A search over the biaxial strain in the (0001) plane for a target Fermi velocity in WN (wurtzite)

Here I looked for the biaxial strain in the (0001) plane that gives WN (wurtzite) a Fermi velocity of 3.89 ×10⁵ m/s, allowing a deviation of 0.02 ×10⁵ m/s. All runs used r2SCAN in VASP. Since the calculations can only be done at 0, +1, +2 and +3 %, the question really comes down to which of these settings gets closest.

At 0 %, the starting point, the result is 4.06 ×10⁵ m/s. Starting at an extreme setting has a useful consequence here: the value was too high, so every remaining candidate lies on the same side. The next run used +2 % and returned 3.76 ×10⁵ m/s. The last two points, joined by a straight line, hit the target at about +1.1 %. The nearest setting to that is +1 %, which comes out at 3.90 ×10⁵ m/s. Since this is within the tolerance, the search is finished, with three runs in total.